# The volume per atom of Mg3ZnTe4 (P-43m) as we varied the biaxial strain in the (111) plane

The question was at which biaxial strain in the (111) plane the volume per atom of Mg3ZnTe4 (P-43m) would reach 33.078 Å³, within 0.100 Å³, and we answered it with MS1 calculations in VASP. Only the settings 0, +1.5, +3 and +4.5 % are admissible for the calculations.

To begin with we ran at 0 %, and the result was 32.746 Å³. At this point the value was too low. We knew that stretching a crystal usually gives it more volume, so we moved to +3 %, which gave 34.018 Å³.

We had the target bracketed by 0 % and +3 %, so we picked +1.5 % from the range between them and got 33.380 Å³. So the search ended without a setting that hit 33.078 Å³. The results for 0 % and +1.5 % sat on either side of it, and no setting lay between those two. Neither was within the tolerance. The nearer was +1.5 %, giving 33.380 Å³. By linear interpolation the target would have been reached at about +0.8 %.